## Determination of the biaxial strain in the (110) plane at which ZnS (zinc blende) reaches a target in-plane stress

Target: in-plane stress of ZnS (zinc blende) equal to -2.2 GPa, tolerance 0.2 GPa. Variable: biaxial strain in the (110) plane. Method: PBEsol. Program: VASP 6.6.1. Runs are available only at the following settings: -1.5, -0.75, +0.75 and +1.5 %.

At -0.75 %, the calculated value is -1.1 GPa. The current result is too high. It is known that more stretching needs more tensile stress. Accordingly, -1.5 % is chosen next. Result: -2.2 GPa. This value lies within the tolerance around the target of -2.2 GPa, so the search stops here.